# On the choice of biaxial strain in the (001) plane for a specified mean nearest-neighbour distance in MgZnS2 (P-4m2)

The target is a mean nearest-neighbour distance of 2.370 Å for MgZnS2 (P-4m2), with a tolerance of 0.001 Å. The biaxial strain in the (001) plane is varied between runs, each calculated with PBEsol in VASP. At settings other than -0.75, 0, +0.75 and +1.5 %, no runs could be done.

A first run is made at +0.75 %. It gives 2.366 Å. The current result is too low, and stretching a crystal usually moves its atoms apart. This fixes the side on which the next setting is chosen. At +1.5 % the calculation gives 2.371 Å. This lies within the tolerance, and the search ends after two runs.